**Finding the pressure that gives KLaSn2O6 (P4/mmm) the density we want**

Suppose we want the density of KLaSn2O6 (P4/mmm) to be 6.50 g/cm³, give or take 0.02 g/cm³. What pressure is needed? Calculations with MACE-MPA-0, using MACE, will tell us. You cannot pick any setting you like, though. A run can be carried out at 0, 2.5, 5, 7.5 and 10 GPa only.

We begin at 0 GPa, which gives 6.15 g/cm³.

With the value currently too low, we can use the fact that pressure raises the density. This points us to 2.5 GPa, which gives 6.25 g/cm³.

We moved in the right direction, but not by enough. The next run is further on, at 7.5 GPa, and gives 6.43 g/cm³.

A linear estimate from the last two runs points to about 9.4 GPa. The nearest setting we can use is 10 GPa, and it gives 6.51 g/cm³.

That falls within the tolerance, and the search is complete.